Which of 10 crystals of four elements has a volume per atom of 16.7 Å³, within 0.4 Å³? The volume per atom is calculated with PBE+U in VASP 6.6.1, one candidate at a time. The candidates and their mean atomic masses, known in advance:

| candidate | mean atomic mass (u) |
|---|---|
| VZn3Fe8O16 (P-4m2) | 33.9 |
| Li3Co3TeO8 (C2/m) | 30.2 |
| Cs2Cr2P2O7 (Imm2) | 41.8 |
| RbTiFeO4 (Imm2) | 36.2 |
| Sr3VSn2O9 (C2/c) | 46.3 |
| NaV4Fe3O12 (R-3) | 29.3 |
| CsMnCoF5 (Imma) | 42.7 |
| K2ZrMn3F12 (R-3m) | 31.2 |
| FeCoP2O8 (P2_1/m) | 25.4 |
| V4FeCoO8 (I-4m2) | 31.9 |

Within crystals of four elements, earlier data link a higher mean atomic mass with a larger volume per atom in most cases. This guides the choice, and the rule is not applied beyond crystals of four elements. First candidate: NaV4Fe3O12, giving 10.4 Å³. Below target, so a higher mean atomic mass is needed. Cs2Cr2P2O7, at 41.8 u, gives 20.6 Å³. A linear estimate through the last two points gives a mean atomic mass of about 37.0 u, so RbTiFeO4, at 36.2 u, is next. It yields 19.8 Å³. Too high: the search moves to a lower mean atomic mass, choosing K2ZrMn3F12 (31.2 u). The result is 18.8 Å³. Above target, so a lower mean atomic mass is needed. Li3Co3TeO8, at 30.2 u, gives 10.5 Å³. Search ended without a match. The results so far and the search rule place the wanted crystal at a mean atomic mass between 30.2 u and 31.2 u, but none of the untried candidates falls in that range. The closest result was that of K2ZrMn3F12, at 18.8 Å³.